La2LuAlO6 (C2/m): choosing the strain along [010] under uniaxial stress to reach a target density

We want to find the strain along [010] under uniaxial stress at which La2LuAlO6 (C2/m) has a density of 7.717 g/cm³, give or take 0.006 g/cm³. The runs use PBEsol in VASP 6.6.1. Keep in mind that calculations can be run only at -3.6, -2.4, -1.2 and 0 %, so the answer has to be one of these settings.

We start at 0 % and obtain 7.593 g/cm³. The result so far is too low, and stretching a crystal usually lowers its density. On that basis the search continues with -1.2 %, which returns 7.635 g/cm³. Following a straight line through the last two runs leads to roughly -3.5 %. The closest available setting, -3.6 %, yields 7.714 g/cm³. The result lies within the tolerance, which completes the search after three runs.